At which share of As replaced by Sb does the lattice parameter a of AlAs (NiAs type) come to 3.7330 Å, within 0.0200 Å? We answer this with PBEsol calculations in VASP. We can only run the calculation at 0, 33.3, 66.7, 83.3 and 100 %.

At 33.3 %, the first run gives 3.8732 Å.

This is above the target, and one point is not enough to show which way to move. A second run at 0 % gives 3.7461 Å. With that, the result is within the tolerance and the search is done.